Find the biaxial strain in the (0001) plane that brings the strain normal to the plane of MgS (P6_3mc) to 1.84 % within 0.20 %. Calculations use PBE+D3(BJ) in VASP. The runs are restricted to -2, -1, +1 and +2 %, and no other settings are available.

We start at +1 % and obtain −0.88 %. The current result is too low. Given that a crystal that is stretched in a plane usually gets thinner across it, −1 % is the sensible next choice, and it yields 0.87 %.

A straight line through the last two runs reaches the target at about −2.1 %. The nearest available setting is −2 %, which gives 1.73 %. The result agrees with the target of 1.84 % within the tolerance, so no further runs are needed.